Among 11 crystals that contain aluminium, we look for one with an electronic permittivity of 6.934, within 0.200. The electronic permittivity is calculated with r2SCAN in the unnamed code for one candidate after another. For each candidate, the table lists the band gap from earlier calculations.

```
candidate           band gap (eV)
ScAlO3 (R-3c)                4.51
AlAgSe2 (P6_3/mmc)           1.35
LiAlO2 (R3m)                 2.80
Mg2Al3GaO8 (Cm)              4.85
Al3InAs4 (P-43m)             1.87
Li3Al2GaO6 (Cm)              2.17
ZnAlGaO4 (R3m)               2.52
Al4AsP3 (R3m)                1.68
MgAlGaO4 (Cm)                3.98
AlAgO2 (P6_3/mmc)            1.90
AlAgS2 (P6_3/mmc)            2.12
```

Among crystals that contain aluminium, a larger band gap has mostly gone together with a lower electronic permittivity in earlier results, and this guides our choice. Starting with MgAlGaO4, we obtain 3.254. The value lies below the target. Moving to a smaller band gap, we calculate AlAgO2, whose band gap is 1.90 eV, and get 5.312. Too low, then, and so the next candidate should have a smaller band gap. We take AlAgSe2 (1.35 eV) and find 7.040. This value is within the tolerance, so this crystal is the one we wanted.